Goal of this workflow: among 9 films that contain scandium, find one whose ionisation energy is within 0.050 eV of 3.816 eV. The candidates are calculated one at a time in VASP 6.6.1 at the PBE level.

Earlier calculations give the band gap of all candidates, collected in the following table.

| candidate | crystal structure | film | band gap (eV) |
|---|---|---|---|
| YSc3In3Bi2N9(010) | – | 7 Å, Bi at the surface | 0.64 |
| ScGaN2(11-20) | P3m1 | 8.4 Å | 1.77 |
| ScAl2Ga3N6(100) | – | 10 Å, Sc at the surface | 2.15 |
| YScO3(11-20) | P3m1 | 7.1 Å | 2.88 |
| ScN(110) | rock salt | 12.8 Å | 0.21 |
| Sc2Al3GaN6(100) | C2/m | 9.1 Å | 0.83 |
| ScGaO3(100) | C2/m | 12.7 Å | 3.40 |
| Y2ScAlN4(11-20) | R3m | 4.9 Å | 0.40 |
| YSc2In2N5(010) | Imm2 | 4.7 Å | 1.31 |

Previous results for films that contain scandium show ionisation energy mostly increasing with band gap, so the candidates are chosen with that in mind. Our first calculation is for YScO3(11-20), with a result of 4.517 eV. Too high, so we pick a candidate with a smaller band gap. ScAl2Ga3N6(100) has 2.15 eV and gives 4.437 eV. That is too high, so we move to a crystal with a smaller band gap: YSc2In2N5(010), at 1.31 eV. It gives 3.851 eV. This is the crystal we were looking for, and the search ends here.